The question is at which strain along [001] under uniaxial stress the transverse strain of LaPdRuSn2 (I-4m2) reaches 0.62 %, within 0.08 %. We answer it with PBE calculations in GPAW 26.7.0. For this question, the choice is limited to -1.6, -0.8, +0.8 and +1.6 %, since those are the only settings at which runs are possible.

The first run, at +1.6 %, gives −0.65 %. The current value is too low, and a crystal that is stretched in one direction usually shrinks across it. This points to −0.8 % as the next setting. The run gives 0.37 %. A straight line through the last two runs reaches the target at about −1.39 %. The nearest available setting is −1.6 %, which gives 0.76 %. This search finds no acceptable setting. The results for the adjacent settings −1.6 % and −0.8 % lie on either side of 0.62 %, and both fall outside the tolerance. −1.6 % is closer, with 0.76 %. By linear interpolation, the target corresponds to roughly −1.31 %.